Tuning the transverse strain of ZnCd4TeSe4 (R3m) by strain along [0001] under uniaxial stress

The question is at which strain along [0001] under uniaxial stress the transverse strain of ZnCd4TeSe4 (R3m) reaches -0.63 %, within 0.06 %. I answer it with PBE calculations in SIESTA. I can run the calculations only at the following settings: -2, -1, +1 and +2 %.

Run 1 is at +1 %. It gives -0.31 %.

The last run left the value too high. Given that a crystal that is stretched in one direction usually shrinks across it, the next setting should be +2 %. With it I get -0.61 %.

The result lies within the tolerance. I end the search after two runs.